This search looks for the biaxial strain in the (100) plane at which TaAl3 (I4/mmm) reaches a maximum zone-centre phonon frequency without LO shift of 371 cm⁻¹, within 1 cm⁻¹. I ran the calculations with r2SCAN in the unnamed code. The available settings are limited to -1.5, -1, -0.5 and 0 %, and I have no runs at any other value.

I started at 0 % and obtained 368 cm⁻¹. Because the first result was too low at the extreme setting, only one side of the range is left to search. I took -0.5 % next and obtained 371 cm⁻¹. The result lies within the tolerance of the target, so no further runs are needed.